Among 8 crystals of space group I-42d, I look for one with a band gap of 2.81 eV, allowing 0.10 eV either way. Each candidate is calculated separately with rSCAN in VASP 6.6.1. All structures come from an earlier relaxation with PBE.

I do not need to calculate the mean atomic mass. It is known for all candidates and listed here.

```
candidate  mean atomic mass (u)
AlCuO2                     30.6
LiBS2                      20.5
AlCuS2                     38.7
AgBS2                      45.7
AgGaS2                     60.4
BeSiN2                     16.3
LiBO2                      12.4
CuBS2                      34.6
```

Among crystals of space group I-42d, a higher mean atomic mass mostly goes with a smaller band gap, as earlier results show. This tells me which candidate to try.

My first calculation is for BeSiN2, and it gives 4.18 eV. That is too high, so I turn to a crystal with a higher mean atomic mass: LiBS2, whose mean atomic mass is 20.5 u. It gives 2.85 eV. With this crystal I have found the one with 2.81 eV, after two runs in all.